Using VASP with LDA, I determine at which biaxial strain in the (0001) plane the minimum optical phonon frequency of LiNbO3 (R3c) is 160.75 cm⁻¹, to within 2.00 cm⁻¹. I can run the calculations only at the following settings: -3, -1.5, 0, +1.5 and +3 %.

I start at 0 %. The result is 153.23 cm⁻¹. Too low so far. Since a single point does not tell me the direction, I run at +1.5 % as well and obtain 144.84 cm⁻¹. A straight line through the last two runs reaches the target at about −1.3 %. The nearest available setting is −1.5 %, which gives 159.84 cm⁻¹. The result lies within the tolerance. I end the search after three runs.